**Searching crystals of space group P2_1 for a target band gap**

We searched 9 crystals of space group P2_1 for a band gap of 2.6 eV (tolerance 0.2 eV), calculating one candidate after another with HSE06@PBE in GPAW 26.7.0. Relaxation of the structures had been done with PBE ahead of these runs.

Known values of the mean atomic mass for the candidates are as follows.

| candidate | mean atomic mass (u) |
|---|---|
| Ca2YInTe5 | 102.4 |
| YAlInN3 | 45.5 |
| HfSiO4 | 45.1 |
| Zr2TeSO2 | 62.4 |
| Hf2S3O | 78.2 |
| BiSb2I2Br | 131.0 |
| Mg2SiGeN4 | 25.7 |
| MgZnSi2N4 | 25.2 |
| HfGeO4 | 52.5 |

For crystals of space group P2_1, earlier results show that a higher mean atomic mass mostly goes with a smaller band gap. The choice of candidate follows this.

We began with Ca2YInTe5, which gives 1.5 eV.

The value is too low, so the next candidate, Zr2TeSO2, has a lower mean atomic mass (62.4 u). It yields 2.7 eV.

This meets the target of 2.6 eV, so it is the crystal in question.